### Reaching a chosen density in Sc4InN5 (Immm) by adjusting the biaxial strain in the (100) plane

This work finds, by PBEsol calculations with VASP, the biaxial strain in the (100) plane for which the density of Sc4InN5 (Immm) equals 5.217 g/cm³ to within 0.009 g/cm³. The accessible settings are limited to -0.75, 0, +0.75 and +1.5 %.

We start at 0 % and obtain 5.276 g/cm³. At this stage the result is too high. It is known that stretching a crystal usually lowers its density. The search therefore moves to +1.5 %, which yields 5.158 g/cm³.

Linear estimation from the last two points suggests about +0.75 %, so +0.75 % is run next, yielding 5.217 g/cm³. Agreement with the target of 5.217 g/cm³ is within the tolerance, which concludes the search after three runs.